I look for the biaxial strain in the (001) plane that gives WO3 (P4/nmm) a strain normal to the plane of −1.093 %, within 0.100 %. Method: LDA, run in Quantum ESPRESSO. Runs are possible at -1.6, -0.8, +0.8 and +1.6 % only.

The first run, at −1.6 %, gives 1.380 %. So far the result is too high. I know that a crystal that is stretched in a plane usually gets thinner across it. That points to −0.8 %, and there I got 0.655 %. A linear estimate gives about +1.13 %. I take +0.8 %, the nearest setting, and get −0.561 %. Drawing a straight line through the last two results, I expect the target at about +1.50 %. At +1.6 %, the nearest setting, the result is −1.090 %. That meets the target of −1.093 %, and I end the search.

The table lists every run so far, in the order of execution.

| strain (%) | normal strain (%) |
|---|---|
| −1.6 | 1.380 |
| −0.8 | 0.655 |
| 0.8 | −0.561 |
| 1.6 | −1.090 |